### A search for a given longitudinal speed of sound among crystals of three elements

We search 10 crystals of three elements for a longitudinal speed of sound of 4.714 km/s, within 0.100 km/s, using PET-OMat-S calculations in UPET, one candidate after another.

For every candidate, the mean atomic mass is already available:

```
candidate,structure,mean atomic mass (u)
CaZn3Ga,I4mm,61.19
NiCu4Ag3,Pmm2,79.56
Ni3AgC,Pm-3m,59.19
Nb3WO8,Cmmm,49.21
ScInN2,P2/m,46.95
MnAuSi,half-Heusler,93.33
Hf2GeN4,Pm,69.38
LaCdGe,P-6m2,107.98
LiAgSe,P2_1,64.59
Pt4Bi3Sb5,R3,168.00
```

The choice is guided by earlier results for crystals of three elements, where a lower longitudinal speed of sound is mostly found together with a higher mean atomic mass. The search begins with LaCdGe, whose longitudinal speed of sound is 3.922 km/s. Since the result is too low, we pick a crystal with a lower mean atomic mass, namely MnAuSi (93.33 u), and get 3.898 km/s. For MnAuSi, the value moved the wrong way. The mean atomic mass alone does not decide the outcome, so we keep going. Since the result is too low, we pick a crystal with a lower mean atomic mass, namely Hf2GeN4 (69.38 u), and get 4.772 km/s. That is within the tolerance, so this crystal is the answer, found after three runs.